Which of 14 crystals that contain palladium has a net spin moment per atom of 0.90 μB, within 0.05 μB? We calculate the net spin moment per atom one candidate at a time with PBE in FLEUR. We relax the crystal structures with PBEsol before these calculations.

The candidates and their densities of states near the Fermi level, known from earlier calculations, appear in the table.

```
candidate           DOS within 0.2 eV of the Fermi level (states/eV per atom)
Fe3PdN (Pm-3m)                                                            0.8
FeCo2Pd5 (Pm)                                                             0.9
Co2Ni4PdPt (Pmmm)                                                         1.4
Fe2CoPd (Cmcm)                                                            0.7
Fe2Pd (C2/c)                                                              0.9
Fe2CoPd (P4/mmm)                                                          0.9
Fe2PdPt (C2/m)                                                            0.8
Fe2Ni2PdPt3 (Pmmm)                                                        0.8
FePd (R-3m)                                                               0.8
Ni2PdPt (I-4m2)                                                           1.5
MnPd2Ge (Heusler)                                                         0.5
Co3PdPt3 (R3)                                                             1.0
FeNiPdPt (Pmmm)                                                           0.8
Ni2AuPd (I-4m2)                                                           1.5
```

The search relies on earlier results for crystals that contain palladium, in which a higher density of states near the Fermi level mostly comes with a smaller net spin moment per atom.

The first candidate is Fe2Pd, and its net spin moment per atom comes out at 1.93 μB.

We are above the target and move to a higher density of states near the Fermi level: Ni2PdPt, at 1.5 states/eV per atom, yields 0.53 μB.

A linear estimate from the last two results suggests a density of states near the Fermi level of roughly 1.3 states/eV per atom. The closest remaining candidate is Co2Ni4PdPt, with 1.4 states/eV per atom, whose calculation yielded 0.89 μB.

The result for Co2Ni4PdPt, 0.89 μB, meets the target of 0.90 μB, so we stop here.